The goal is the biaxial strain in the (100) plane at which PtS (P4_2/mmc) has a strain normal to the plane of 1.423 %, to within 0.300 %. Runs use PBEsol in VASP 6.6.1. The calculations can be run at -3, -1.5, +1.5 and +3 % and at no other settings.

A first run at +1.5 % yields -1.436 %. The current result is too low, and a crystal that is stretched in a plane usually gets thinner across it. The search therefore moves to -3 % and obtains 2.995 %.

A straight line through the last two runs reaches the target at about -1.4 %. The nearest available setting is -1.5 %, which gives 1.475 %. With this result inside the tolerance, the search is complete.